Here's a search for the biaxial strain in the (001) plane at which InN (zinc blende) has a volume per atom of 15.82 Å³ (tolerance 0.02 Å³). All runs are PET-OMat-S, done in UPET 0.3.1. Runs are limited to -3, -2, -1 and 0 %, and no other settings are available.

At 0 %, the first calculation comes out at 16.11 Å³. The current value is too high, and stretching a crystal usually gives it more volume. That makes -2 % the sensible next step. It gave 15.83 Å³. This one is inside the tolerance, which ends the search.